A search of crystals of space group P-62m for a given bulk modulus

This experiment searches 8 crystals of space group P-62m for a bulk modulus of 217.99 GPa, allowing 8.00 GPa either way. Each candidate is calculated separately with PBEsol, using the unnamed code.

Earlier calculations give the formation energy for every candidate, as the following table shows.

```
candidate	formation energy (eV/atom)
Ti6SiGe2	-0.7204
Pt6SiGe2	-0.4871
Ni6SiGe2	-0.4539
Pd6SiGe2	-0.6602
Ta5NbN6	-1.2637
InAg5	-0.0509
TaNb5N6	-1.3095
InPd5	-0.3110
```

Among crystals of space group P-62m, a higher formation energy has mostly gone together with a lower bulk modulus in earlier results. The search uses this as a guide.

Candidate 1 is InPd5, giving 182.93 GPa. Because the last result falls short of the target, Pt6SiGe2 is taken next for its lower formation energy of -0.4871 eV/atom. Its result is 217.85 GPa. This crystal is the one that was looked for, so the search ends here.